At which biaxial strain in the (001) plane does the mean nearest-neighbour distance of NaAlH4 (I4_1/a) come to 1.7621 Å, within 0.0020 Å? The search answers this with PBE calculations in VASP. Calculations are available only at -4.5, -3, -1.5 and 0 %.

The search starts at 0 %. The result is 1.7677 Å. A result that is too high calls for a change of setting. The change is chosen because stretching a crystal usually moves its atoms apart. −3 % is taken next. It yields 1.7481 Å. The straight line through the last two points gives −0.9 %. The nearest possible setting is −1.5 %. There the value is 1.7579 Å. No setting meets the tolerance. The target of 1.7621 Å falls between the results for −1.5 % and 0 %. These two settings are neighbours. −1.5 % comes closest, at 1.7579 Å. Linear interpolation puts the target at about −0.9 %.